The aim is to find the strain along [100] under uniaxial stress at which TiNbAl12W2 (Pmmm) has a mean nearest-neighbour distance of 2.688 Å (tolerance 0.001 Å). Calculations were run with PBEsol in the unnamed code. The available settings are limited to 0, +0.5, +1 and +1.5 %.

The first run, at 0 %, gives 2.681 Å. The current value is too low, and stretching a crystal usually moves its atoms apart. The search therefore continued with +0.5 %, which produced 2.685 Å. A straight line through the last two runs reaches the target at about +0.88 %. The nearest available setting is +1 %, which gives 2.688 Å. This is within the tolerance of the target, so the search ends here.